Task: find the strain along [111] under uniaxial stress at which the volume per atom of TiN (rock salt) reached 9.18 Å³, within 0.01 Å³. Calculations were run with GFN1-xTB in tblite. Settings available for the runs: -3.6, -2.4, -1.2 and 0 %. Nothing in between could be run.

A first calculation at −1.2 % gave 9.13 Å³. Since the value was too low and stretching a crystal usually gives it more volume, the setting was moved to 0 %. That run gave 9.18 Å³. The result lay within the tolerance, so the search stopped there.